The goal is a mean nearest-neighbour distance of 2.60 Å, within 0.03 Å, and the candidates are 12 crystals that contain caesium. Calculations with PBEsol in GPAW are done for one candidate at a time. Each candidate's mean atomic mass is already available and is shown in the table below.

```json
[
  {"candidate": "CsCdI2Br", "structure": "Fmmm", "mean atomic mass (u)": 115.8},
  {"candidate": "CsTlP2S6", "structure": "Imm2", "mean atomic mass (u)": 59.2},
  {"candidate": "Cs2TaNbO6", "structure": "P4/mmm", "mean atomic mass (u)": 63.6},
  {"candidate": "CsRbSn2I6", "structure": "P4/mmm", "mean atomic mass (u)": 121.7},
  {"candidate": "CsRbPt3S4", "structure": "Cmcm", "mean atomic mass (u)": 103.5},
  {"candidate": "Cs2WI3Br3", "structure": "R3m", "mean atomic mass (u)": 118.9},
  {"candidate": "Cs2NaTaS4", "structure": "Fddd", "mean atomic mass (u)": 74.8},
  {"candidate": "Cs2InCuCl6", "structure": "P-3m1", "mean atomic mass (u)": 65.7},
  {"candidate": "CsTlH2", "structure": "R-3m", "mean atomic mass (u)": 84.8},
  {"candidate": "Cs2Cd2Br5Cl", "structure": "I4/mmm", "mean atomic mass (u)": 92.6},
  {"candidate": "Cs2SnPbBr5Cl", "structure": "Amm2", "mean atomic mass (u)": 102.7},
  {"candidate": "Cs2IrCl6", "structure": "Fm-3m", "mean atomic mass (u)": 74.5}
]
```

For crystals that contain caesium, earlier results indicate that the mean nearest-neighbour distance is mostly larger where the mean atomic mass is higher. The choice of candidates follows this trend.

The search begins with Cs2NaTaS4. Its mean nearest-neighbour distance is 2.65 Å. The result is above the target. We therefore move to a crystal with a lower mean atomic mass, namely Cs2IrCl6 (74.5 u), which gives 2.60 Å. With this result, the search for a crystal near 2.60 Å is complete.